We want to find the biaxial strain in the (0001) plane at which the volume per atom of Ba2TaBiO6 (R-3) reaches 15.469 Å³, within 0.020 Å³. To answer this, we run calculations with PET-MAD-S 1.6 in UPET 0.3.1. For this question, the available settings are -3, -2, -1 and 0 %, and we cannot compute any values in between.

The search starts at −3 %, where the result is 15.339 Å³.

So far the result is too low. We know that stretching a crystal usually gives it more volume. This points to −1 %, which yields 15.595 Å³.

We fit a straight line to the last two runs and find the target at roughly −2.0 %. Running at −2 %, the nearest available setting, gives 15.456 Å³.

Since the value is within the tolerance, the search ends.